**Finding the biaxial strain in the (0001) plane that gives W3MoTe2Se6 (P3m1) a target minimum direct gap**

At which biaxial strain in the (0001) plane does the minimum direct gap of W3MoTe2Se6 (P3m1) come to 1.08 eV, within 0.02 eV? To answer this, rev-vdW-DF2 calculations are run in Quantum ESPRESSO 7.5 at several settings. The calculations start from structures that were relaxed earlier with PBE+D3(BJ). No run can be made at settings other than -1.5, -0.75, 0, +0.75 and +1.5 %.

The starting point is -1.5 %, and the result there is 1.30 eV. With the first run at the edge of the available settings already too high, the search can only continue in one direction. It proceeds to -0.75 %, where the result is 1.24 eV. The last two results define a straight line that reaches the target at about +1.25 %. Since the closest setting available is +1.5 %, the next run uses it and gives 1.00 eV. A straight line through the last two runs reaches the target at about +0.75 %. The nearest available setting is +0.75 %, which gives 1.07 eV. This result is within the tolerance, so the search ends here.

Here is the complete set of runs from this workflow, arranged by the order of execution.

<table>
<tr><th>strain (%)</th><th>minimum direct gap (eV)</th></tr>
<tr><td>-1.5</td><td>1.30</td></tr>
<tr><td>-0.75</td><td>1.24</td></tr>
<tr><td>1.5</td><td>1.00</td></tr>
<tr><td>0.75</td><td>1.07</td></tr>
</table>